For BaSe (rock salt), the pressure is sought at which the mean nearest-neighbour distance equals 3.13 Å to within 0.01 Å. Each run uses PBEsol in GPAW. The available settings are limited to 0, 2, 4 and 8 GPa.

A first calculation at 0 GPa gives 3.28 Å. The value so far is too high. Since pressure usually brings the atoms closer together, the next setting is 2 GPa, which gives 3.23 Å. This step was in the right direction but too short. Continuing to 4 GPa gives 3.19 Å. A straight line through the two latest runs meets the target at roughly 7.0 GPa. The next run is therefore at 8 GPa, the nearest available setting, giving 3.13 Å. The target value 3.13 Å is reached within the tolerance, which ends the search.

The following table collects every run described above, ordered as they were carried out.

| pressure (GPa) | mean nearest-neighbour distance (Å) |
|---|---|
| 0 | 3.28 |
| 2 | 3.23 |
| 4 | 3.19 |
| 8 | 3.13 |